Search among 13 crystals that contain bromine for a formation energy of −1.18 eV/atom, within 0.06 eV/atom. Method: r2SCAN in GPAW, one candidate per run.

The mean nearest-neighbour distance of each candidate is known from earlier calculations:

\begin{tabular}{lr}
\hline
candidate & mean nearest-neighbour distance (Å) \\
\hline
Cu2HgBr4 (I-42m) & 2.489 \\
NaBr (rock salt) & 2.977 \\
Cs2PtBr6 (Fm-3m) & 2.792 \\
Ag3SBr (Fmm2) & 2.550 \\
LiBr (rock salt) & 2.748 \\
Zn6P3I2Br (P31m) & 2.389 \\
Cs2PdBr4 (P4/mmm) & 2.824 \\
RbIn2AgBr8 (P-1) & 2.720 \\
NbCuBr2F (P2/m) & 2.361 \\
Na2PbPBr (Cmmm) & 2.821 \\
CsCaBr3 (cubic perovskite) & 3.094 \\
Cs2PdI2Br4 (I4/mmm) & 2.859 \\
Li2PdBr4 (P4/mmm) & 2.630 \\
\hline
\end{tabular}

For crystals that contain bromine, earlier results indicate that formation energies mostly fall as mean nearest-neighbour distances rise. Candidates are chosen accordingly.

1. The first candidate is Zn6P3I2Br, with a formation energy of −0.48 eV/atom.
2. Above target. Li2PdBr4, whose mean nearest-neighbour distance is larger at 2.630 Å, gives −1.15 eV/atom.

This is the crystal that was sought. The search ends.